## Identifying a crystal with a specified maximum atomic spin moment among crystals of space group P-4m2

Calculations with LDA in Quantum ESPRESSO were used to find which of 9 crystals of space group P-4m2 has a maximum atomic spin moment of 0.487 μB, within 0.100 μB. We calculated one candidate at a time. Before these calculations, the structures were relaxed with PBEsol, which is a different method.

Earlier calculations provide the density of states near the Fermi level for every candidate. These values are given in the following table.

```
candidate   DOS within 0.2 eV of the Fermi level (states/eV per atom)
RbVCuN2                                                          0.50
La2MnFeSi2                                                       1.16
Li2VSe2                                                          0.52
Sc2MnFeSi2                                                       0.99
KVCuN2                                                           0.48
VGe2Sn                                                           0.80
Fe3Pd3Pt2                                                        0.98
Mn4Co2SiGe                                                       0.81
Nb2Co3Pt3                                                        0.62
```

Earlier results for crystals of space group P-4m2 show that those with a higher density of states near the Fermi level mostly have a larger maximum atomic spin moment. This trend guides the choice of candidates.

KVCuN2 was calculated first and gave a maximum atomic spin moment of 0.064 μB. To raise the result, the next candidate needed a higher density of states near the Fermi level. Nb2Co3Pt3, with 0.62 states/eV per atom, gave 0.336 μB. Since the value was below the target, we chose a crystal with a higher density of states near the Fermi level. The choice was VGe2Sn, at 0.80 states/eV per atom, which gave 0.737 μB. The search ended without a match. Given the results so far and the rule that guided the search, the wanted crystal should have a density of states near the Fermi level between 0.62 states/eV per atom and 0.80 states/eV per atom. None of the untried candidates falls within this interval. The closest result was that of Nb2Co3Pt3, at 0.336 μB.